### Selection of a crystal from crystals of space group Imm2 by its formation energy

Which of 14 crystals of space group Imm2 has a formation energy of -0.9372 eV/atom, within 0.0900 eV/atom? The formation energy is calculated for one candidate at a time, with PBEsol in CP2K 2026.2.

Earlier calculations provide the mean nearest-neighbour distance of every candidate. The values are shown below.

```
candidate    mean nearest-neighbour distance (Å)
ReWMo2O12                                   1.82
Al2B3PN4                                    1.75
ZrHfTi2O8                                   1.97
SiGe3O8                                     1.85
GeSn2Pb3                                    2.86
GeSb2Te2Se2                                 2.75
RbLiGe2                                     2.72
In5As4P                                     2.62
AlIn2As2P                                   2.49
TaNbAsP                                     2.55
KLiGe2                                      2.69
ZrSi2SnC2                                   2.08
PtSnSe2S2                                   2.48
TaWN2                                       2.18
```

A trend known from earlier results for crystals of space group Imm2 was used: a larger mean nearest-neighbour distance mostly goes with a higher formation energy.

The calculation for the first candidate, SiGe3O8, yields -1.8876 eV/atom. The last value lies below the target. Moving to a larger mean nearest-neighbour distance, TaWN2 (2.18 Å) is calculated, and -0.9491 eV/atom is obtained. The target -0.9372 eV/atom is thereby met, so this crystal was taken as the one looked for.